Which thickness of a film with (010) faces gives Ta2WCN2 (Amm2) a mean nearest-neighbour distance of 2.0964 Å, within 0.0020 Å? Runs with PBEsol in VASP settle the question. Calculations are available only at the following settings: 4.4, 5.8, 7.3 and 8.8 Å.

Starting at 8.8 Å, the value comes out as 2.1384 Å. Because the first setting lay at the limit of the range and the value came out too high, only one side is left to search. The run at 5.8 Å gives 2.1033 Å. Moving further in the same direction, the run at 4.4 Å gives 2.0964 Å. The target of 2.0964 Å is thus met within the tolerance, and the search stops here.

The runs appear in the table below in the order in which they were carried out.

```
thickness (Å)  mean nearest-neighbour distance (Å)
8.8                                         2.1384
5.8                                         2.1033
4.4                                         2.0964
```